For Co2PBr (P-6m2), we search for the biaxial strain in the (0001) plane that brings the mean nearest-neighbour distance to 2.3185 Å, accepting any result within 0.0008 Å. All runs use PBEsol in SIESTA. Runs are available at -1.5, -1, -0.5 and 0 % and at no other settings.

At 0 %, the starting point, the calculation yields 2.3245 Å. The value obtained so far is too high. Since stretching a crystal usually moves its atoms apart, the next run uses -1 %, which gives 2.3162 Å. A straight line through the last two runs reaches the target at about -0.72 %. The nearest available setting is -0.5 %, which gives 2.3202 Å. Since -1 % and -0.5 % are neighbours among the available settings and the target of 2.3185 Å lies between their results, there is nothing further to try. Neither result is within the tolerance. The nearer one belongs to -0.5 %, at 2.3202 Å. Interpolating linearly between them, the target would be met at roughly -0.71 %.

The following table gathers the runs described above, kept in the order in which they were done.

```
strain (%),mean nearest-neighbour distance (Å)
0,2.3245
-1,2.3162
-0.5,2.3202
```